Using CP2K 2026.2 with LDA, we search for the share of S replaced by Se at which the volume per atom of Zn2CdHgS4 (Pm) equals 21.4 Å³ within 0.2 Å³. Calculations are possible at 0, 25, 50, 75 and 100 %, but not at any setting in between.

The first calculation is made at 75 % and gives 23.8 Å³. Since the value is too high and one run cannot indicate the direction, we try 50 % next. This gives 23.0 Å³. The last step went in the right direction but not far enough, so the next run is at 0 %. It gives 21.5 Å³. This is within the tolerance, so the search stops here.